# Target strain normal to the plane of WO3 (ReO3 type): search over biaxial strain in the (001) plane

For WO3 (ReO3 type), the biaxial strain in the (001) plane is varied until the strain normal to the plane is 0.156 % within 0.030 %. All runs use PBE in SIESTA. The settings open to calculation are -2, -1, +1 and +2 %, and no others.

At +1 % the result is -0.139 %. The value so far is too low. Since a crystal that is stretched in a plane usually gets thinner across it, the next run uses -2 %, which gives 0.286 %.

A straight line through the last two runs reaches the target at about -1.1 %. The nearest available setting, -1 %, gives 0.146 %. This meets the target within the tolerance. The search ends after three runs.